To identify which of 12 crystals that contain barium has a band gap of 1.58 eV within 0.20 eV, we compute the band gap of individual candidates sequentially with PBEsol in Quantum ESPRESSO.

The formation energy of each candidate, known from earlier calculations, is listed below.

```
candidate,formation energy (eV/atom)
Ba2LaPO6 (Fm-3m),-2.85
BaZnSO (Cmcm),-1.86
Ba2TiSnO6 (P4mm),-2.77
BaAu2O2 (I4_1/amd),-1.13
Ba2CuTe3 (P-6),-0.74
BaTiPt4 (F-43m),-0.35
BaW2PbO8 (I-4),-2.30
BaZrFe2O6 (P4/mmm),-2.06
BaC2 (I4/mmm),0.16
BaSnF6 (R-3m),-3.12
Ba2LaTaO6 (Fm-3m),-3.15
BaTaIr6Si4 (P6/mmm),-0.40
```

As earlier results for crystals that contain barium show, candidates whose formation energy is higher usually have a band gap that is smaller. The search is steered by this trend.

Calculation of the band gap of BaW2PbO8, the first candidate, gives 3.63 eV.

This result is too high, so a crystal with a higher formation energy is chosen next: BaAu2O2, with a formation energy of -1.13 eV/atom. It gives 1.48 eV.

Accordingly, this is the crystal in question, and the search ends here.